## Finding the shear strain between [1-100] and [11-20] that gives Al2InAsP2 (P3m1) a chosen minimum direct gap

At which shear strain between [1-100] and [11-20] does the minimum direct gap of Al2InAsP2 (P3m1) equal 0.94 eV, within 0.01 eV? Calculations with PBE+D3(BJ) in GPAW settle it. Before these calculations, the structures had been relaxed with PBE. Only 0, +1.12, +2.25 and +3.38 % can be used. Other settings are not available for runs.

The opening run uses +1.12 %. It yields 0.89 eV. The result lies below the target. A second setting is needed to see the trend. At +2.25 %, the value is 0.85 eV. The last two runs suggest, on a straight line, a setting of about -0.3 %. The nearest available one is 0 %. At 0 %, the value is 0.94 eV. The target is met. The search ends here, after three runs.